# Control of minimum direct gap in BeS (zinc blende) by shear strain ε_xy

The aim is to find the shear strain ε_xy at which BeS (zinc blende) has a minimum direct gap of 5.99 eV, within 0.02 eV. The minimum direct gap is calculated with r2SCAN in the unnamed plane-wave code. Calculations are available only at 0, +0.29, +0.57, +0.86, +1.14, +1.43, +1.71 and +2 %.

The search begins at +0.29 %, with a result of 6.17 eV. The value is above the target. Since a single run gives no direction, a second run follows at +1.14 %, with 5.99 eV. This meets the target of 5.99 eV within the tolerance, and no further runs are needed.